# Adjustment of the lattice parameter b of Ga3InO6 (Cm) by variation of the share of Ga replaced by Al

For Ga3InO6 (Cm), the share of Ga replaced by Al is to be found at which the lattice parameter b comes to 3.050 Å, with a tolerance of 0.005 Å. The runs are done with MACE-MPA-0+D3(BJ) in MACE 0.3.16. Runs can be performed at the following settings only: 0, 16.7, 66.7, 83.3 and 100 %.

At 83.3 %, a value of 3.070 Å is found in the first run. This is too high, and with one run it is not yet known which way to go. A second run is made at 66.7 %, giving 3.089 Å. Going this way led away from the target, so 100 % is calculated instead, with 3.048 Å as the result. The result lies close enough to the target, and no further runs are needed. In total, three runs were made.

The runs described in this section are listed below in chronological order.

| share replaced (%) | b (Å) |
|---|---|
| 83.3 | 3.070 |
| 66.7 | 3.089 |
| 100 | 3.048 |